This study seeks the biaxial strain in the (0001) plane that brings the minimum direct gap of GaAlN2 (P3m1) to 2.88 eV, within 0.01 eV, by means of PBE+D3(BJ) calculations with ABINIT 10.8.3. The geometries used here were obtained from an earlier relaxation with PBEsol. In the present work, only the settings -1, -0.5, 0, +0.5 and +1 % were accessible to calculation.

The search starts at -1 % and returns 2.96 eV. A result that is too high at the outermost setting leaves only one direction open. The subsequent run therefore used 0 %, for which the value was 2.91 eV.

A linear estimate based on the last two runs places the target near +0.60 %. The closest available setting is +0.5 %, which yields 2.89 eV. This falls within the tolerance, and the search is accordingly concluded.